Tuning the net spin moment per atom of VS2 (single layer) by varying the strain along the line at right angles to a shortest lattice vector under uniaxial stress

The task is to find the strain along the line at right angles to a shortest lattice vector under uniaxial stress at which VS2 (single layer) has a net spin moment per atom of 0.217 μB, within 0.004 μB. For this, calculations are made with LDA in CP2K. The crystal structures used here had been relaxed beforehand with a different method, PBEsol. Calculations can be run only at the following settings: -3, -1.5, 0, +1.5 and +3 %.

To begin with, a calculation is made at 0 %. It gives 0.174 μB. So far the value is too low. One run is not enough to show which way to go, so the calculation is repeated at +3 %, giving 0.216 μB. The target is therefore met within the tolerance, and the search ends here after two runs.